We want to find the biaxial strain in the (001) plane at which Ba2SrPbO (P4/mmm) has a volume per atom of 32.75 Å³, to within 0.07 Å³. The calculations use PBE in CP2K 2026.2. Keep in mind that the runs are limited to 0, +1.2, +2.4 and +3.6 %.

We start at +2.4 % and get 33.24 Å³. We are too high at the moment. Recall that stretching a crystal usually gives it more volume. Following that, we try 0 % next, which gives 32.36 Å³. Going by a straight line through the two latest runs, the target sits at about +1.1 %. We run at +1.2 % and obtain 32.79 Å³. That meets the target, so we stop after three runs.

Putting it all together, the runs appear below in the sequence they were carried out.

| strain (%) | volume per atom (Å³) |
|---|---|
| 2.4 | 33.24 |
| 0 | 32.36 |
| 1.2 | 32.79 |